The substitution energy of 15 point defects in crystals that contain aluminium is calculated one by one with r2SCAN+rVV10 in the unnamed code until one comes to 1.84 eV within 0.30 eV.

Earlier calculations provide the distance to the site's neighbours for all candidates, as shown here.

```
candidate      crystal structure                      defect  mean distance to neighbours (Å)
Al3Cu2                     P-3m1  Zn-doped, cell of 30 atoms                             2.65
MnAl2O4                   spinel  Bi-doped, cell of 56 atoms                             2.20
TiAlCu2                  Heusler  Ni-doped, cell of 32 atoms                             2.55
AlCo2Si2                   P-3m1  As-doped, cell of 45 atoms                             2.58
Al4SeC2S                     I-4  Sb-doped, cell of 64 atoms                             2.58
TaAl5Rh4                  P4/mmm  Ge-doped, cell of 40 atoms                             2.55
AlBP2                       C2/m  Ge-doped, cell of 48 atoms                             2.25
Ti2Al2NiCu2Ir              P-4m2  Zn-doped, cell of 32 atoms                             2.59
Al3Ni2                     P-3m1  Fe-doped, cell of 45 atoms                             2.51
ScAlGaInO6                    R3  Si-doped, cell of 40 atoms                             1.83
AlIn                      P4/mmm  Zn-doped, cell of 32 atoms                             2.99
Al4RhRu3                   Im-3m  Ni-doped, cell of 32 atoms                             2.56
Al4Ga2Sb5As                 P3m1  Pb-doped, cell of 48 atoms                             2.90
MnAl12                      Im-3  Co-doped, cell of 52 atoms                             2.65
ZnAl2O4                   spinel  As-doped, cell of 56 atoms                             2.11
```

Earlier results for point defects in crystals that contain aluminium show that those with a larger distance to the site's neighbours mostly have a lower substitution energy. This trend guides the choice of candidates, and it applies only to point defects in crystals that contain aluminium. First candidate: Zn-doped AlIn, giving 0.01 eV. Too low: the search moves to a smaller distance to the site's neighbours, choosing Zn-doped Al3Cu2 (2.65 Å). The result is 1.14 eV. By linear estimate from the last two results, the target lies near a distance to the site's neighbours of 2.44 Å. The closest remaining candidate, Fe-doped Al3Ni2 at 2.51 Å, gives 1.67 eV. This crystal is the one that was looked for. No further candidates are checked.